**Locating a prescribed Fermi velocity within crystals that contain nitrogen**

The aim is to find, among 10 crystals that contain nitrogen, one with a Fermi velocity of 9.817 ×10⁵ m/s, within 0.300 ×10⁵ m/s. Candidates are calculated one after the other with PBEsol in SIESTA. Previous calculations provide the following mean nearest-neighbour distance for the candidates.

```
candidate    structure  mean nearest-neighbour distance (Å)
TaN          rock salt                                2.192
TiN        zinc blende                                1.974
InCd2N            R-3m                                2.525
ZrN          rock salt                                2.281
TiN          rock salt                                2.109
NbVCN             P3m1                                2.109
TiVCN              R3m                                2.076
KN2             I4/mmm                                1.685
HfN          rock salt                                2.253
ZrHfN2          P4/mmm                                2.268
```

Among crystals that contain nitrogen, a larger mean nearest-neighbour distance has mostly gone with a higher Fermi velocity in earlier results. The search uses this as a guide.

First, TiN (zinc blende) is calculated. Result: 5.102 ×10⁵ m/s. Since the value is below the target, the search moves to a larger mean nearest-neighbour distance. ZrN, at 2.281 Å, yields 10.611 ×10⁵ m/s. By a linear estimate, the target corresponds to a mean nearest-neighbour distance of about 2.237 Å. Among the remaining crystals, HfN at 2.253 Å is closest. It gives 11.318 ×10⁵ m/s. Contrary to the rule of thumb, HfN lies further from the target. Factors other than the mean nearest-neighbour distance play a part. The search goes on. Since the value is above the target, the search moves to a smaller mean nearest-neighbour distance. TiN (rock salt), at 2.109 Å, yields 7.377 ×10⁵ m/s. A straight line through the last two results puts the target at a mean nearest-neighbour distance of about 2.198 Å. Of the remaining candidates, TaN comes nearest (2.192 Å) and gives 9.867 ×10⁵ m/s. This crystal is the one sought, and the search stops after five runs.